This record follows a search for the strain along [010] under uniaxial stress that brings the volume per atom of HfS3 (P2_1/m) to 20.262 Å³, within 0.008 Å³. All runs used PET-MAD-S 1.6+D3(BJ) in UPET 0.3.1. Results can be looked up for the settings -0.5, 0, +0.5 and +1 %, but not for any intermediate setting.

Starting at 0 %, we obtain 20.325 Å³.

The value so far is too high. Since stretching a crystal usually gives it more volume, the next run moves to -0.5 %, which gives 20.262 Å³.

Since this is within the tolerance, the search is complete.